**The density of Cu3Pd (Cu3Au type) as a function of the biaxial strain in the (001) plane**

At which biaxial strain in the (001) plane does the density of Cu3Pd (Cu3Au type) reach 10.541 g/cm³, within 0.020 g/cm³? We answer this with MEAM calculations in LAMMPS 22 Jul 2025. Runs are only possible at the following settings: -4.5, -3, -1.5 and 0 %.

The search begins at −1.5 %, with a result of 10.328 g/cm³.

So far the value is too low. Since stretching a crystal usually lowers its density, the next run moves to the side that this points to, with −4.5 %, and gives 10.545 g/cm³.

That is within the tolerance, so the search stops here.

If we interpolate between the runs, the point where the result equals 10.541 g/cm³ lies near −4.44 %.